Screening films that contain barium for a wanted ionisation energy

Which of these 12 films that contain barium reaches an ionisation energy of 3.6 eV (within 0.2 eV)? We check one candidate after another with r2SCAN calculations in VASP 6.6.1.

Here is the band gap of each candidate, taken from earlier calculations.

```
candidate,crystal structure,film,band gap (eV)
BaZn2P2(100),I4/mmm,4.0 Å,1.563
BaWO4(110),I4_1/amd,5.7 Å,5.122
Ba2Li2CS(11-20),P-6m2,6.2 Å,0.340
BaSrO2(11-20),P-6m2,3.6 Å,1.237
CsBaI3(010),Pnma,5.2 Å,4.716
BaS(11-20),NiAs type,6.6 Å,1.929
BaO(001),rock salt,8.2 Å,2.422
BaAgBi(11-20),P6_3/mmc,4.9 Å,1.005
Ba2PdO3(001),Immm,13.2 Å,0.384
BaCSNCl(010),P2_1/m,4.6 Å,4.668
Ba3P4(010),Fdd2,13.8 Å,0.674
BaSe(001),rock salt,13.3 Å,2.359
```

In earlier results for films that contain barium, the crystals with a higher ionisation energy were mostly the ones with a larger band gap, so we use the band gap to guide the search.

We start with Ba2Li2CS(11-20), which gives 2.4 eV.

That is too low. The next candidate, BaZn2P2(100), has a larger band gap (1.563 eV) and gives 3.6 eV.

This is close enough to the target of 3.6 eV, so the search ends with this crystal after two runs.